Finding the share of Ge replaced by Si that gives ZnGeO3 (R3c) a chosen lattice parameter a

The aim is to find the share of Ge replaced by Si at which ZnGeO3 (R3c) has a lattice parameter a of 5.0033 Å, within 0.0090 Å. The runs were made with PBEsol in the unnamed code. Runs are possible at 0, 25, 75 and 100 %, and not at any setting in between.

At 100 %, the first run yields 4.8502 Å. The first run used a setting at one end of the available range, and its result was too low. Only settings on one side of it remain, so the next run uses 25 %, which gives 4.9835 Å. Moving on in the same direction, the next run at 0 % gives 5.0287 Å. Neither of the adjacent settings 0 % and 25 % gives a result within the tolerance, although the target of 5.0033 Å lies between them. The nearer one is 25 %, with 4.9835 Å. If the result varied linearly between them, the target would be reached at about 14 %.